In this exercise, the elastic constant C33 of 15 crystals that contain aluminium is calculated candidate by candidate with PBE+D3 in CP2K, until one is found at 89.70 GPa within 5.00 GPa. Earlier calculations provide the formation energy for every candidate. These values are collected below.

| candidate | structure | formation energy (eV/atom) |
|---|---|---|
| Al2TeSe2 | R-3m | −0.658 |
| AlTlAsP | P3m1 | −0.142 |
| Al2GePbI2 | P3m1 | −0.244 |
| AlIn2AsP2 | P3m1 | −0.343 |
| AlInAsP | P3m1 | −0.359 |
| AlGa2As2P | I-4m2 | −0.437 |
| AlIn3SbAs3 | P3m1 | −0.209 |
| AlBSbN | P-6m2 | 0.346 |
| Al3Sb2As | I-4m2 | −0.258 |
| Al2PN | R3m | −0.755 |
| Al3SbAsP | P3m1 | −0.375 |
| Al2SbAs | P3m1 | −0.292 |
| Al2AsP | R3m | −0.575 |
| AlBAsN | P-6m2 | −0.199 |
| Al3As2P | P3m1 | −0.537 |

Among crystals that contain aluminium, a higher formation energy has mostly gone together with a lower elastic constant C33 in earlier results. We use this tendency to choose among the candidates. The first calculation, for AlGa2As2P, yields an elastic constant C33 of 111.41 GPa. The result exceeds the target. We therefore turn to AlInAsP, whose formation energy is higher at −0.359 eV/atom, and obtain 140.02 GPa. The rule of thumb fails for AlInAsP, whose result lies further from the target. Other factors besides the formation energy must play a part. We continue the search. Since the value is too high, the next candidate should have a higher formation energy. We choose AlBAsN (−0.199 eV/atom), which gives 26.54 GPa. The last two results suggest, on a straight line, a formation energy of about −0.288 eV/atom. We therefore calculate Al2SbAs, whose formation energy of −0.292 eV/atom is the closest remaining, and obtain 130.51 GPa. Assuming a straight-line relation between the last two results, we arrive at a formation energy of about −0.255 eV/atom. Taking Al3Sb2As, at −0.258 eV/atom the nearest remaining, we find 87.18 GPa. The value is within the tolerance of the target, and this crystal is the one sought.